### Which biaxial strain in the (001) plane brings the density of Ca3SbAs (Pmm2) to a set value?

For Ca3SbAs (Pmm2), find the biaxial strain in the (001) plane that gives a density of 3.01 g/cm³, to within 0.01 g/cm³. You compute each setting with vdW-DF-cx in SIESTA. You can run the calculation only at -1, 0, +1 and +2 %.

Run one uses 0 % and returns 2.97 g/cm³.

The current value is too low. From physics we know that stretching a crystal usually lowers its density, so -1 % is the sensible next choice. It yields 3.01 g/cm³. That meets the target within the tolerance. The search ends here, after two runs.